The aim is to find, among 12 crystals that contain scandium, a crystal whose phonon-limited resistivity at 300 K equals 11.9 μΩ cm to within 1.0 μΩ cm. Candidates are evaluated successively by PBEsol calculations with the unnamed code.

Earlier calculations provide the Fermi velocity for every candidate, as summarised in the following table.

<table>
<tr><th>candidate</th><th>structure</th><th>mean Fermi velocity (×10⁵ m/s)</th></tr>
<tr><td>ScHfN2</td><td>R-3m</td><td>8.7</td></tr>
<tr><td>Sc2SeS</td><td>R-3m</td><td>4.2</td></tr>
<tr><td>MgScAg2</td><td>Heusler</td><td>5.3</td></tr>
<tr><td>Sc2GeSe</td><td>R-3m</td><td>5.1</td></tr>
<tr><td>Sc2PSe</td><td>R-3m</td><td>5.7</td></tr>
<tr><td>ScGa3</td><td>Cu3Au type</td><td>6.9</td></tr>
<tr><td>ScH2</td><td>fluorite</td><td>5.7</td></tr>
<tr><td>Sc2C</td><td>R-3m</td><td>1.9</td></tr>
<tr><td>Sc2AsSe</td><td>R-3m</td><td>5.8</td></tr>
<tr><td>ScSi</td><td>Cmcm</td><td>4.3</td></tr>
<tr><td>ScS</td><td>NiAs type</td><td>3.7</td></tr>
<tr><td>Sc2AsTe</td><td>R-3m</td><td>4.9</td></tr>
</table>

For crystals that contain scandium, prior data suggest that the Fermi velocity and the phonon-limited resistivity at 300 K move in opposite directions: a higher Fermi velocity mostly coincides with a lower phonon-limited resistivity at 300 K. This relation is used to guide the search.

1. The initial candidate, Sc2SeS, returns a phonon-limited resistivity at 300 K of 35.6 μΩ cm.
2. The result being too high, the search proceeds to ScHfN2, whose Fermi velocity of 8.7 ×10⁵ m/s is higher. It returns 9.8 μΩ cm.
3. With the result too low, ScGa3 is selected for its lower Fermi velocity (6.9 ×10⁵ m/s). Its calculated value is 12.2 μΩ cm.

This identifies the crystal sought, and no further candidates need to be examined.